**Tuning the mean nearest-neighbour distance of InPb4Te5 (I4/mmm) by strain along [100] under uniaxial stress**

We seek the strain along [100] under uniaxial stress that brings the mean nearest-neighbour distance of InPb4Te5 (I4/mmm) to 3.1765 Å, within 0.0007 Å, using PBEsol calculations in the unnamed code. Only the settings -3, -2, -1 and 0 % are available for calculation.

First result, at 0 %, is 3.1783 Å. The value so far is too high. Since stretching a crystal usually moves its atoms apart, the next setting is -2 %, on the side this indicates. It gives 3.1714 Å.

Between -2 % and 0 % the result crosses the target. Run at -1 %: 3.1748 Å. The available settings do not reach 3.1765 Å within the tolerance. The bracketing neighbours are -1 % and 0 %, and the closer of the two is -1 %, with 3.1748 Å. Joining the two results by a straight line, the target corresponds to about -0.5 %.

The runs, in order of execution:

```
strain (%),mean nearest-neighbour distance (Å)
0,3.1783
-2,3.1714
-1,3.1748
```